The question for Al2CuAg2 (Immm) is at which biaxial strain in the (001) plane its strain normal to the plane reaches 0.8 %, within 0.1 %. I am answering it with PET-MAD-S 1.6 calculations in UPET. My runs are restricted to -1, -0.5, +0.5 and +1 %.

I started at -0.5 %, which gives 0.4 %.

The value so far was too low. Since a crystal that is stretched in a plane usually gets thinner across it, I moved to -1 %, on the side this points to, and obtained 0.8 %. With that, the target of 0.8 % is met within the tolerance, after two runs in total.